The target was a lattice parameter a of 21.0045 Å for H9C14NO (P2_1/c), within 0.0200 Å, reached by varying the pressure. The calculations used rVV10 in the unnamed plane-wave code. Runs were possible only at 0, 1.5, 3, 4.5 and 6 GPa.

At 0 GPa, the first run gave 21.2391 Å. The value so far was too high. Since pressure usually shortens the lattice parameters, the next run used 1.5 GPa, which gave 21.1048 Å. From a straight line through the last two points, the target lay at about 2.6 GPa. A run at the nearest available setting, 3 GPa, returned 20.9975 Å. This was within the tolerance, and the search for 21.0045 Å ended after three runs.